Locating the thickness of a film with (10-10) faces at which CdS (wurtzite) reaches a target electron affinity

The question here is at which thickness of a film with (10-10) faces the electron affinity of CdS (wurtzite) reaches 4.174 eV, within 0.040 eV. We answer it with r2SCAN+D4 calculations in the unnamed plane-wave code. We can run the calculation at 3.6, 7.1, 10.7 and 14.3 Å, and at no other setting.

We start at 14.3 Å and obtain 4.390 eV. Because the first run already sat at the end of the range and came out too high, every remaining setting lies on one side of it. We therefore continued with 10.7 Å and obtained 4.301 eV. We need to go further in the same direction, and 7.1 Å gives 4.155 eV. That is close enough to the target of 4.174 eV, and the search stops after three runs.